A target Sommerfeld coefficient among crystals that contain chromium

The target is a Sommerfeld coefficient of 2.6 mJ/(K²·mol of atoms), with a tolerance of 0.2 mJ/(K²·mol of atoms), and the candidates are 10 crystals that contain chromium. Their Sommerfeld coefficient is calculated one by one with PBEsol+DMFT in w2dynamics 1.1.5 on the bands of Quantum ESPRESSO 7.5. All structures entering these calculations had previously been relaxed with PBEsol. DMFT describes the paramagnet at 600 K. The maximum instantaneous d-shell moment of each candidate, known from earlier calculations, is listed in the table below.

| candidate | structure | max. instantaneous moment of a d shell (μB) |
|---|---|---|
| MnCrB2 | P2/c | 2.01 |
| CrNi5 | Cmmm | 2.58 |
| Cr2PtW | Ama2 | 2.17 |
| Cr3P4 | Immm | 1.96 |
| Hf8Cr | I4/mmm | 2.10 |
| Cr5Ni | Cmmm | 2.08 |
| Cr5Co | Cmmm | 2.06 |
| CrB | I4_1/amd | 1.86 |
| MnCrB2 | I-4m2 | 2.12 |
| CrRh3 | Cu3Au type | 2.62 |

For crystals that contain chromium, it is known from earlier results that the maximum instantaneous d-shell moment and the Sommerfeld coefficient mostly rise together: those with a larger maximum instantaneous d-shell moment tend to have a larger Sommerfeld coefficient. This served as a guide in choosing.

As a starting point, CrB is calculated, giving a Sommerfeld coefficient of 1.5 mJ/(K²·mol of atoms). This is too low, so a crystal with a larger maximum instantaneous d-shell moment is tried next: Cr3P4, whose maximum instantaneous d-shell moment is 1.96 μB. It gives 1.6 mJ/(K²·mol of atoms). Since the result lies below the target, the next candidate should have a larger maximum instantaneous d-shell moment. This is Cr5Ni, with 2.08 μB, and its calculation gives 3.4 mJ/(K²·mol of atoms). By a linear estimate from the last two runs, the target lies at a maximum instantaneous d-shell moment of about 2.03 μB. The calculation for the nearest remaining candidate, MnCrB2 (P2/c) with 2.01 μB, gives 3.3 mJ/(K²·mol of atoms). At this point the search comes to an end without a match. Taken together, the results so far and the rule that guided the search place the wanted crystal at a maximum instantaneous d-shell moment between 1.96 μB and 2.01 μB, yet none of the candidates not yet tried falls in that interval. The closest result was that of MnCrB2 (P2/c), at 3.3 mJ/(K²·mol of atoms).